We search for the pressure that brings the minimum direct gap of ScAlO3 (R-3c) to 6.53 eV, allowing 0.01 eV, using PBEsol0 in the unnamed code. All crystals entered the calculations in structures previously relaxed with PBEsol. We can run the calculation at 0, 5, 10, 15 and 20 GPa, but not at any other setting.

A first run at 15 GPa yields 6.65 eV.

Too high, but a single run does not tell us the direction. At 5 GPa the result is 6.57 eV.

A linear estimate from the last two runs puts the target near 0.0 GPa. We run at 0 GPa, the closest available setting, and obtain 6.53 eV.

This is within the tolerance, so the search stops here.